Which of 8 crystals that contain aluminium has an elastic constant C11 of 123 GPa within 8 GPa? To answer this, the elastic constant C11 was calculated candidate by candidate using PBE in the unnamed code. The candidates and their mean nearest-neighbour distances, as obtained in earlier calculations, are as follows.

```
candidate	structure	mean nearest-neighbour distance (Å)
Al2Ga3InN6	P-4m2	1.9601
AlGaIn2P4	P3m1	2.4493
AlCuAg	I4mm	2.6217
AlBiO3	cubic perovskite	2.0540
YAl3	Cu3Au type	3.0135
AlGaIn2N4	P3m1	2.0121
YSc3AlN5	R3m	2.2402
Lu2ScAlO6	P-6m2	2.0169
```

For crystals that contain aluminium, earlier results indicate that the elastic constant C11 tends to be lower when the mean nearest-neighbour distance is larger. This was used to select the next candidate.

The search starts with AlBiO3, which gives 308 GPa. To lower the result, a candidate with a larger mean nearest-neighbour distance was selected: AlCuAg, with 2.6217 Å. It gives 123 GPa. This crystal meets the criterion, and the search stops here.